A search among crystals that contain cadmium for a given minimum direct gap

The question here is which of 8 crystals that contain cadmium has a minimum direct gap of 0.298 eV, within 0.050 eV, where the minimum direct gap is calculated with LDA in FLEUR one candidate at a time. These calculations start from structures that had already been relaxed with PBEsol.

Each candidate's mean atomic mass is known in advance, as shown in the following table.

```
candidate          mean atomic mass (u)
CdS (zinc blende)                 72.23
Zn3CdSe4 (P3m1)                   78.05
CdSnO3 (R3c)                      55.82
Al2CdS4 (I-4)                     42.09
MgCd2SeS2 (P3m1)                  65.37
Ga2CdS4 (spinel)                  54.30
ZnCd2Te2S (I-4m2)                 96.24
CaCd2As2 (P-3m1)                  82.95
```

Among crystals that contain cadmium, a higher mean atomic mass has mostly gone together with a smaller minimum direct gap in earlier results. We use this to choose the next candidate.

Starting with Ga2CdS4, the minimum direct gap is 1.484 eV. The target lies below this value. The next crystal should have a higher mean atomic mass, and CaCd2As2, at 82.95 u, is chosen. Its result is 0.165 eV. A linear estimate based on the last two results points to a mean atomic mass of about 80.06 u. Among the candidates still open, Zn3CdSe4 (78.05 u) is nearest, giving 0.679 eV. The search is closed without a match. In the course of three runs, the computed results and the search rule together indicated that the crystal we want should have a mean atomic mass between 78.05 u and 82.95 u, yet none of the candidates still left to try has a mean atomic mass in that span. The closest we came was with CaCd2As2, at 0.165 eV.